Matching a given Young's modulus among crystals of space group P2/m

Which of 12 crystals of space group P2/m has a Young's modulus of 445.7 GPa, within 10.0 GPa? To answer this, the Young's modulus is computed for each candidate in turn, with PET-MAD-S 1.6+D3(BJ) in UPET. The candidates and their mean nearest-neighbour distances, taken from earlier calculations, are as follows.

| candidate | mean nearest-neighbour distance (Å) |
|---|---|
| SbAsTeSe2 | 2.7570 |
| MgZnCl4 | 2.4698 |
| CaMgZn4As4 | 2.5615 |
| BiSbTe3 | 3.0443 |
| ScAg2AsS4 | 2.6254 |
| PtSnS4 | 2.4251 |
| Hf3TiS8 | 2.4810 |
| HfSi3O8 | 1.8025 |
| HfPtSe4 | 2.5726 |
| YSc2InN4 | 2.2799 |
| ZrHf3Sn4S16 | 2.5520 |
| TiPtS4 | 2.4023 |

The choice was guided by a trend found in earlier results for crystals of space group P2/m: where the mean nearest-neighbour distance is larger, the Young's modulus is mostly lower.

1. Starting with TiPtS4, the calculated value is 60.7 GPa.
2. Since the result is too low, HfSi3O8 is chosen next for its smaller mean nearest-neighbour distance of 1.8025 Å. Its calculated value is 445.5 GPa.

Its value lies within the tolerance, and it is thus the crystal sought.